## Matching a required electron affinity within films with (100) faces

Which of 11 films with (100) faces has an electron affinity of 4.01 eV, within 0.20 eV? Electron affinity is calculated for one candidate at a time with PW91 in GPAW. Structure relaxation was carried out with PBE prior to the calculations reported here.

For each candidate, the band gap from earlier calculations is listed below.

```
candidate       crystal structure    film  band gap (eV)
GaAlN2(100)                Pca2_1  13.7 Å          2.143
MgCu2O3(100)                 Pmmn   8.1 Å          0.163
Cu3I2Br(100)                 Imm2   8.5 Å          1.323
Ga5AsP4(100)                 Imm2   5.9 Å          0.494
HfO2(100)                P4_2/nmc  16.2 Å          3.656
AlBiO3(100)                  C2/m  11.8 Å          2.479
TiSiO4(100)                  Cmmm  15.7 Å          0.937
Pb3TeSe2(100)                Immm   4.5 Å          1.199
Ta2O5(100)                   Cmmm   5.8 Å          2.038
SnO2(100)                    Pbcn   9.6 Å          0.901
GaIn2As2P(100)               Imm2   8.4 Å          0.980
```

In earlier results for films with (100) faces, band gap and electron affinity mostly move in opposite directions: a larger band gap means a smaller electron affinity. This informs which candidate is tried.

First calculated: MgCu2O3(100), with an electron affinity of 4.43 eV.

Since the value is above the target, Ga5AsP4(100) is chosen for its larger band gap (0.494 eV). Result: 4.90 eV.

For Ga5AsP4(100), the deviation from the target increased despite the trend in band gap. The rule of thumb does not hold in every case. Since the value is above the target, GaIn2As2P(100) is chosen for its larger band gap (0.980 eV). Result: 4.06 eV.

This is the crystal being searched for, and the search ends.